## Tuning the volume per atom of Ga2O3 (R-3c) by biaxial strain in the (10-10) plane

The aim was to find the biaxial strain in the (10-10) plane at which the volume per atom of Ga2O3 (R-3c) reached 9.442 Å³, within 0.020 Å³. This was done with PBEsol calculations in the unnamed code. Runs could be performed only at -3.6, -2.4, -1.2 and 0 %.

A first run was made at 0 % and gave 9.707 Å³.

The value so far was too high. Since stretching a crystal usually gives it more volume, the next run used -2.4 %, which gave 9.443 Å³. The result lay within the tolerance of the target, so the search for 9.442 Å³ was complete after two runs.